Task: find the biaxial strain in the (100) plane that gave W2Mo2SeS7 (Cm) a minimum direct gap of 0.904 eV, to within 0.020 eV. The calculations were done with PBE in SIESTA. Before these calculations, the crystal structures had been relaxed with PBE+D3(BJ). Runs could be carried out only at 0, +1, +2 and +3 %, so the search was restricted to these settings.

A first run was made at 0 %. It gave 1.389 eV. With the first run at the end of the available range and its result too high, every remaining candidate lay on one side. We took +1 % next and obtained 1.233 eV.

From the last two runs, a linear estimate put the target at about +3.1 %. The nearest setting we could use was +3 %. It gave 0.907 eV. This was within the tolerance of the target, and the search ended after three runs.

The following table summarises the runs in the order in which they were done.

<table>
<tr><th>strain (%)</th><th>minimum direct gap (eV)</th></tr>
<tr><td>0</td><td>1.389</td></tr>
<tr><td>1</td><td>1.233</td></tr>
<tr><td>3</td><td>0.907</td></tr>
</table>